At which pressure does the density of MoB2 (P6/mmm) come to 7.625 g/cm³, within 0.020 g/cm³? We answer this with PBEsol runs in VASP 6.6.1. The setup allows runs at 0, 4, 8, 12 and 16 GPa and at no other settings.

First run at 0 GPa: 7.532 g/cm³.

We know that pressure raises the density. With the value too low, the next setting is 4 GPa, and it returns 7.625 g/cm³.

The result falls within the tolerance, and the search ends.